Our target is an isotopically pure lattice thermal conductivity at 300 K of 39.91 W/(m K) for SnO2 (rutile), with a tolerance of 0.20 W/(m K). The setting we vary is the strain along [001] under uniaxial stress, and each run uses PBEsol in VASP. The available settings are -1, -0.5, 0, +0.5 and +1 %. Calculations at any other setting cannot be requested.

At 0 %, the first calculation gives 40.69 W/(m K). The value is too high. With only one run we cannot tell the direction, so we try -1 % next and get 42.18 W/(m K).

Drawing a straight line through the last two results, we expect the target near +0.52 %. We run the closest available setting, +0.5 %, and get 39.79 W/(m K). This meets the target within the tolerance, and the search is complete after three runs.